Among 8 crystals that contain selenium, I searched for one whose Sommerfeld coefficient is 3.06 mJ/(K²·mol of atoms) to within 0.10 mJ/(K²·mol of atoms). Each candidate was calculated separately with PBEsol+DMFT in w2dynamics. The crystal structures were relaxed beforehand with rev-vdW-DF2. DMFT describes the paramagnet at 600 K. I start from the quasiparticle mass enhancement of the candidates, which earlier calculations have already determined. The values are listed below.

```
candidate  structure  mass enhancement
NbSe2            R3m              1.16
HfVSe4         P-3m1              1.89
VSe2       CdI2 type              1.53
VSeS            R-3m              1.45
VSe2             R3m              1.55
NbSeS           R-3m              1.11
CrNi2Se4       P-42m              1.45
CrCu2Se4       P-42m              1.11
```

For crystals that contain selenium, earlier results show that a larger quasiparticle mass enhancement mostly goes with a larger Sommerfeld coefficient, and I choose the next candidate on that basis.

Starting candidate: NbSeS, result 1.46 mJ/(K²·mol of atoms).

To bring the value up, I picked VSeS, with a larger quasiparticle mass enhancement (1.45), and got 3.06 mJ/(K²·mol of atoms).

That matches the target of 3.06 mJ/(K²·mol of atoms) within the tolerance, so this is the crystal I was after.